# Adjusting strain along [001] under uniaxial stress to obtain a given mean nearest-neighbour distance for Mg3ZnTe4 (Cmmm)

At which strain along [001] under uniaxial stress does the mean nearest-neighbour distance of Mg3ZnTe4 (Cmmm) come to 2.832 Å, within 0.001 Å? I settle this with r2SCAN calculations in VASP. My calculations are restricted to the settings -1.5, 0, +1.5 and +3 %, so I cannot evaluate any value in between.

At 0 %, the first calculation yields 2.827 Å. Too low so far. Since a single point does not tell me the direction, I run at +3 % as well and obtain 2.813 Å. I estimate the target at about −1.1 % with a straight line through the previous two runs. Running at −1.5 %, the nearest setting, I obtain 2.832 Å. With this the target is met, and I close the search after three runs.